### Finding the biaxial strain in the (0001) plane that gives InSe (P-6m2) a prescribed mean nearest-neighbour distance

For InSe (P-6m2), the mean nearest-neighbour distance depends on the biaxial strain in the (0001) plane. The aim is to find the setting that gives 2.636 Å within a tolerance of 0.003 Å, and PBE+D3(BJ) calculations in VASP are used for this. Only a limited set of settings is available for the calculations, namely -3, -1.5, 0, +1.5 and +3 %.

The search is begun at −1.5 %, where 2.648 Å is found.

The next setting is fixed by the observation that stretching a crystal usually moves its atoms apart. As the present value is too high, the run is made at −3 %. It gives 2.635 Å.

This value is accepted, as it lies within the tolerance of the target.